This example searches among 12 crystals that contain oxygen. The goal is a density of 7.563 g/cm³, within 0.200 g/cm³. Each run calculates one candidate with PET-MAD-S 1.6 in UPET 0.3.1.

Each candidate comes with a known mean atomic mass, shown in the table.

```
candidate  structure  mean atomic mass (u)
Zr2HfNbO8      P-4m2                  48.5
MgCd3O4           Cm                  53.2
Na2SO4          Cmcm                  20.3
V2NO          P4/mmm                  33.0
Li2O          rutile                  10.0
TeSO6            R-3                  32.0
TaSbO5          P2/m                  54.7
MgZnO2            Cm                  30.4
WMoO6           P4cc                  47.0
ZrO2            Pbcn                  41.1
CrWTeO9         P3m1                  42.3
TiWO4         Pmn2_1                  49.3
```

For crystals that contain oxygen, earlier results link the two properties: a higher mean atomic mass mostly comes with a higher density. This tells us which candidate to try.

Start with Na2SO4. Its density is 2.750 g/cm³. The value is below the target. The next candidate should have a higher mean atomic mass. We take TaSbO5, whose mean atomic mass is 54.7 u. The result is 7.414 g/cm³. The search ends here, since this crystal is the one we looked for.